# Data on InP (zinc blende): band gap versus share of In replaced by Ga

The aim here is to find the share of In replaced by Ga at which the band gap of InP (zinc blende) reaches 1.077 eV within 0.060 eV, using PBE calculations in the unnamed plane-wave code. Runs are available at 0, 25, 50, 75 and 100 % and at no other settings, which means the setting in question can only be one of these.

A first calculation at 50 % yields 0.757 eV.

Since the value is too low and one run cannot indicate the direction, a second calculation is carried out at 25 %, with a result of 0.620 eV.

The previous step moved away from the target, so the calculation is repeated at 75 %, on the other side, giving 1.047 eV.

Since the value is within the tolerance, the search ends at this run, having used three runs in total.